From a set of 10 crystals that contain tantalum, a crystal with a minimum direct gap of 2.90 eV, within 0.07 eV, is to be found. For this, PBE calculations in VASP are carried out on one candidate after another. The volume per atom of each candidate is known from earlier calculations and is listed below.

| candidate | structure | volume per atom (Å³) |
|---|---|---|
| TaNbO5 | Pmn2_1 | 14.2 |
| Ba2TaSbS6 | R-3 | 25.9 |
| Li2TaNbO6 | P4/mmm | 12.4 |
| TaNb2VO10 | P1 | 13.8 |
| TaAsO4 | Pnna | 13.8 |
| Ta2Sn2O7 | Fd-3m | 14.0 |
| YTaSi2O8 | I-4 | 10.2 |
| HfTa2ZnO8 | P2 | 11.9 |
| Mg2TaAlO6 | P4/mmm | 11.4 |
| TaNbH2O6 | R3 | 9.2 |

Earlier results show a trend for crystals that contain tantalum: those with a larger volume per atom mostly have a smaller minimum direct gap. Candidates are chosen with this in mind. The first candidate is Li2TaNbO6, with a calculated minimum direct gap of 2.06 eV. This is below the target, so a crystal with a smaller volume per atom is taken next. The choice is TaNbH2O6, whose volume per atom is 9.2 Å³, and it gives 2.95 eV. The result matches the target of 2.90 eV within the tolerance, so this crystal is the one sought, found after two runs.